Using SevenNet-l3i5 in SevenNet, we look for the share of Sn replaced by Al at which the Debye temperature of SrLiSn (P6_3/mmc) comes to 211.1 K, with a tolerance of 2.0 K. For this question, the available settings are 25, 50, 75 and 100 %, and we cannot compute any values in between.

At 75 %, our first run yields 232.2 K.

We are above the target but cannot yet tell which way to go, so we run at 25 % as well. This gives 211.2 K. This meets the target of 211.1 K within the tolerance, and the search finishes after two runs.